We seek the pressure at which LaOs4As12 (Im-3) has a volume per atom of 17.673 Å³, within 0.050 Å³. The answer comes from PBEsol calculations in VASP. The calculations can be done at 0, 3, 6 and 9 GPa only.

The first run, at 9 GPa, gives 17.384 Å³. A value that is too low calls for a change of setting. Since pressure lowers the volume per atom, the change went toward 6 GPa. This gave 17.671 Å³. This meets the target of 17.673 Å³ within the tolerance. The search ends after two runs.